At what pressure does SiO2 (P3_121) have a lattice parameter c of 5.186 Å, to within 0.006 Å? I find out with calculations in SIESTA, using PBEsol+D3(BJ). The available settings are limited to 0, 3, 6, 9 and 12 GPa. No other settings can be run.

At 0 GPa the result is 5.314 Å. I next try 3 GPa, because the current value is too high and pressure usually shortens the lattice parameters. The run gives 5.265 Å. A straight line through the last two runs reaches the target at about 7.8 GPa. The nearest setting available is 9 GPa, which gives 5.208 Å. The linear estimate through the last two points is 11.3 GPa. Taking the nearest available setting, 12 GPa, I obtain 5.186 Å. This is within the tolerance, so I stop here.